Using PBEsol in VASP 6.6.1, I looked for the pressure that brings the product of resistivity and mean free path of Pt3Sn (Cu3Au type) to 29.00 ×10⁻¹⁶ Ω m², to within 0.07 ×10⁻¹⁶ Ω m². Keep in mind that we can run it at 0, 2, 4 and 8 GPa, and at no other setting.

I started at 0 GPa, which gave 30.39 ×10⁻¹⁶ Ω m². The first run was at one end of the available settings, and its result came out too high. That leaves only the settings on one side, so the next run used 2 GPa, which gives 29.99 ×10⁻¹⁶ Ω m². A straight line through the last two runs reaches the target at about 6.9 GPa. The nearest setting available is 8 GPa, which gave 28.95 ×10⁻¹⁶ Ω m². This result is close enough to 29.00 ×10⁻¹⁶ Ω m², so no further runs are needed. The search took three runs in total.